This section describes a search among 8 crystals that contain sodium for an electronic permittivity of 2.46, with a tolerance of 0.08. Calculations are performed with EV93 in VASP, one candidate at a time. Prior to these calculations, all structures were relaxed with PBEsol.

For each candidate, the band gap obtained in earlier calculations is shown below.

| candidate | structure | band gap (eV) |
|---|---|---|
| Na2ScH4ClO4 | P4/nmm | 5.3 |
| Na2InH4ClO4 | P4/nmm | 4.0 |
| NaMg2AlSe4 | I-42m | 3.3 |
| Na2AlH4ClO4 | P4/nmm | 5.4 |
| NaAlSe2 | I-42d | 3.3 |
| Na2GaH4ClO4 | P4/nmm | 4.9 |
| NaAl2AgSe4 | I-4 | 2.3 |
| Na2BH4ClO4 | P4/nmm | 5.6 |

The choice of candidates is guided by earlier results for crystals that contain sodium, in which a larger band gap mostly goes with a lower electronic permittivity. The search starts with Na2GaH4ClO4, which gives 2.36. The last result falls short of the target. A candidate with a smaller band gap is therefore calculated: Na2InH4ClO4 (4.0 eV), which yields 2.43. The target is thereby met within the tolerance, and this crystal is taken as the one looked for.